# Pressure as a route to a target lattice parameter c in CoPd (R-3m)

Task: find the pressure that gives CoPd (R-3m) a lattice parameter c of 12.580 Å, within 0.006 Å. The answer comes from PBEsol calculations done in SIESTA 5.4.2. Runs can only be done at 0, 1.5, 3, 4.5 and 6 GPa.

The first run, at 0 GPa, gives 12.691 Å. So far the result is too high. It is known that pressure usually shortens the lattice parameters. This points to 1.5 GPa as the next setting, which gives 12.664 Å. Drawing a straight line through the last two results puts the target near 6.2 GPa. The next run is at 6 GPa, the nearest setting available, and gives 12.578 Å. That meets the target within the tolerance, so the search finishes with three runs.